For LaTe (rock salt), the lattice parameter a is to be brought to 4.3253 Å, within 0.0200 Å, by varying the share of Te replaced by S. Calculations with r2SCAN in the unnamed code supply the values. No setting other than 0, 33.3, 66.7 and 100 % is available for a run.

The first run, at 33.3 %, gives 4.4497 Å.

The result lies above the target. To learn which way to move, a second run is made at 100 %. It gives 4.1623 Å.

The last two runs, joined by a straight line, meet the target near 62 %. Of the available settings, 66.7 % is closest. It gives 4.3389 Å.

This meets the tolerance. The search is complete.

The table gives every run in order of execution.

| share replaced (%) | a (Å) |
|---|---|
| 33.3 | 4.4497 |
| 100 | 4.1623 |
| 66.7 | 4.3389 |